At which pressure does the volume per atom of AlGaInP3 (Cm) reach 21.1 Å³, within 0.1 Å³? Calculations with r2SCAN in GPAW answer this. The available runs use 0, 1, 2 and 4 GPa, and nothing lies in between.

At 0 GPa, the first calculation yields 22.1 Å³. The current result is too high. Since pressure lowers the volume per atom, the next run moves to 2 GPa, which gives 21.6 Å³.

A straight line through the last two runs reaches the target at about 4.0 GPa. The nearest available setting is 4 GPa, and it gives 21.2 Å³. The search ends here, since the result matches 21.1 Å³ within the tolerance.

The next table sums up the runs in the order in which the text describes them.

| pressure (GPa) | volume per atom (Å³) |
|---|---|
| 0 | 22.1 |
| 2 | 21.6 |
| 4 | 21.2 |